**Using the share of S replaced by Se to reach a target lattice parameter b for ZrTiS6 (Pm)**

In this example, the question is at which share of S replaced by Se the lattice parameter b of ZrTiS6 (Pm) reaches 3.64 Å, within 0.01 Å. To answer it, we run calculations with rVV10 in the unnamed code. For this question, the allowed settings are 0, 33.3, 50, 83.3 and 100 %. A run at any other setting is not possible.

Starting at 83.3 %, the result is 3.68 Å. Too high so far. One run is not enough to tell the direction, so the next calculation is at 50 %, giving 3.64 Å. Here the result matches the target of 3.64 Å within the tolerance, and the search ends.